At which share of Cd replaced by Mg does ZnCdO2 (P-4m2) reach a band gap of 0.6 eV, within 0.1 eV? Runs with PBE in the unnamed plane-wave code answer this. The available settings are 0, 33.3, 66.7 and 100 %, and no others can be run.

First run at 66.7 % gives 1.1 eV. Too high, and the direction is not yet known. Second run at 33.3 %: 0.6 eV. Close enough to the target of 0.6 eV. Search finished.